Using PBE in GPAW, we look for the strain along a shortest lattice vector under uniaxial stress that brings the band gap of MoS2 (single layer) to 1.49 eV, within 0.01 eV. We treat the settings as a discrete list: -2, -1, 0, +1 and +2 %. A run at any value outside this list is not possible.

The first run, at -1 %, gives 1.71 eV. Too high. With only one run we lack a direction, so we calculate at 0 % and find 1.65 eV. If we draw a straight line through the last two results, it hits the target near +2.7 %. At +2 %, the nearest setting, we obtain 1.49 eV. This result meets the target within the tolerance, and the search ends.